Calculations with PET-MAD-S 1.6 in UPET were used to find the pressure at which the change in volume per atom of MgCdC12 (P6/mmm) came to −9.17 %, to within 0.50 %. Runs were available for 5, 10, 15 and 20 GPa, and only for these.

The search began at 10 GPa, which gave −12.74 %.

The value was below the target. With one run only the direction was unknown, so 20 GPa was tried next, giving −20.05 %.

From the last two runs, a linear estimate placed the target near 5.1 GPa. Since 5 GPa was the closest available setting, it was used, giving −9.31 %.

Since this met the target within the tolerance, the search was complete after three runs.

Every run mentioned above appears in the table that follows, ordered as it was carried out.

```
pressure (GPa)  change in volume (%)
10                            −12.74
20                            −20.05
5                              −9.31
```